The aim is to find the share of Cl replaced by I at which KCl (rock salt) has a transverse speed of sound of 1.53 km/s, to within 0.04 km/s. Calculations were carried out with PBEsol in Quantum ESPRESSO. Runs can be carried out at 0, 25, 75 and 100 % and at no other settings.

A first calculation at 100 % gives a value of 1.39 km/s. With the first run at the outermost setting and its value too low, only settings on the opposite side are left to consider. The next run, at 25 %, gives 1.90 km/s. The last two runs, joined by a straight line, point to approximately 79 %. At 75 %, the closest available setting, the value is 1.51 km/s. This agrees with the target of 1.53 km/s within the tolerance, and the search ends after three runs.

For reference, the runs are summarised below in the order of their execution.

```
share replaced (%)  transverse speed of sound (km/s)
100                                             1.39
25                                              1.90
75                                              1.51
```